The task is to find the pressure at which the lattice parameter a of HfSiO4 (P-42_1m) reaches 4.467 Å, within 0.003 Å. We answer this with r2SCAN calculations in VASP 6.6.1. Calculations are available only at the following settings: 0, 2.5, 5 and 10 GPa.

A first run at 5 GPa yields 4.452 Å.

The next run uses 2.5 GPa. It was chosen because the value so far is too low and because pressure usually shortens the lattice parameters. The result is 4.469 Å.

With that, the target is reached within the tolerance and the workflow stops.

An interpolation between the runs puts the exact value of 4.467 Å at about 2.79 GPa.